## Selection among crystals of space group Cmmm that contain sulfur of a crystal with a prescribed density of states near the Fermi level

One of 10 crystals of space group Cmmm that contain sulfur with a density of states near the Fermi level of 0.69 states/eV per atom, within a tolerance of 0.02 states/eV per atom, is sought. The candidates are calculated in turn with PBEsol, using GPAW. The volume per atom of each candidate is known from earlier calculations and is listed in the table below.

```
candidate,volume per atom (Å³)
SrCd2S3,25.123
VCrS4,16.627
TiMoS4,18.405
VSnS4,20.199
ZrMoS4,20.241
TiRuS4,17.974
HfMoS4,20.055
ZrSnS4,22.738
MoPbS4,22.557
KTa2AgS6,20.538
```

For crystals of space group Cmmm that contain sulfur, a larger volume per atom has mostly been found to go with a lower density of states near the Fermi level in earlier results, and the choice of the next candidate is guided accordingly.

The search begins with VSnS4, and its density of states near the Fermi level is found to be 0.40 states/eV per atom. To raise the result, a crystal with a smaller volume per atom is required, and VCrS4, with 16.627 Å³, is selected. It gives 0.68 states/eV per atom. This crystal is therefore the one that was sought, and the search ends.